We seek the biaxial strain in the (001) plane at which Zr2SiGeS2 (P-4m2) has a strain normal to the plane of -0.79 %, to within 0.09 %, and determine it with PBEsol calculations in CP2K. For this question the available settings are -1.6, -0.8, +0.8 and +1.6 %, and the answer must be drawn from among them.

A first calculation at +0.8 % yields -0.43 %. The value so far is too high. Since a crystal that is stretched in a plane usually gets thinner across it, the next setting lies on the side that corrects this, and it is +1.6 %. It gives -0.82 %. This lies within the tolerance of the target, so the search ends after two runs.